## Ti3VO8 (Cm): the share of Ti replaced by Hf required for a prescribed mean nearest-neighbour distance

The aim was to find the share of Ti replaced by Hf that brings the mean nearest-neighbour distance of Ti3VO8 (Cm) to 1.8576 Å, within a tolerance of 0.0050 Å, on the basis of SevenNet-0 calculations carried out in SevenNet. Runs can be carried out only at 0, 33.3, 66.7 and 100 %, with no intermediate settings.

Starting at 100 %, we obtain 1.9564 Å. With the first run placed at one end of the range of settings and its result too high, all remaining candidates lie on a single side. Among them, 33.3 % comes next, and it gives 1.8815 Å. A straight line through the last two runs reaches the target at about 12 %. The nearest available setting is 0 %, which gives 1.8553 Å. The result lies close enough to 1.8576 Å to fall within the tolerance, and no further runs are needed.